Looking for the right surface energy among films that contain magnesium

The task is to find, among 13 films that contain magnesium, a crystal whose surface energy is 1.53 J/m² within 0.05 J/m². We use LDA in VASP and calculate one candidate after the other. We start from the mean nearest-neighbour distance of each candidate, which earlier calculations provide. The values are collected below.

```
candidate,crystal structure,film,mean nearest-neighbour distance (Å)
MgSiO3(001),Pnma,7.1 Å,1.798
Mg2Ni(101),I4/mcm,9.9 Å,2.489
Mg2Ge(110),antifluorite,13.5 Å,2.701
MgB2(11-20),P6/mmm,7.6 Å,1.904
Mg3ZnO4(11-20),P3m1,4.8 Å,1.888
MgAl2(11-20),P-3m1,4.4 Å,2.813
Mg2PtSi(10-10),P6_3/mmc,7.4 Å,2.520
Mg4SiGe(101),P4/mmm,3.6 Å,2.673
LiMg2Sn(010),Cm,8.1 Å,2.869
MgAg(110),CsCl type,6.9 Å,2.759
MgS(10-10),P6_3mc,6.9 Å,2.354
MgO(110),zinc blende,8.0 Å,1.909
MgSe(001),rock salt,5.4 Å,2.611
```

We pick candidates with one trend in mind. In earlier results for films that contain magnesium, a larger mean nearest-neighbour distance mostly came with a lower surface energy.

The first candidate is MgAg(110), and its surface energy comes out as 1.03 J/m².

The result is below the target. We therefore pick a crystal with a smaller mean nearest-neighbour distance, Mg2Ni(101) (2.489 Å), and get 1.25 J/m².

The value is too low, so we choose MgS(10-10), which has a smaller mean nearest-neighbour distance of 2.354 Å. The calculation gives 0.71 J/m².

The result for MgS(10-10) is further off, although the rule of thumb said otherwise. This shows that the mean nearest-neighbour distance does not tell the whole story. We go on. Since we are below the target, we move to a smaller mean nearest-neighbour distance and try Mg3ZnO4(11-20), with a mean nearest-neighbour distance of 1.888 Å. This gives 1.52 J/m².

This is within the tolerance, so this crystal is the one we were looking for.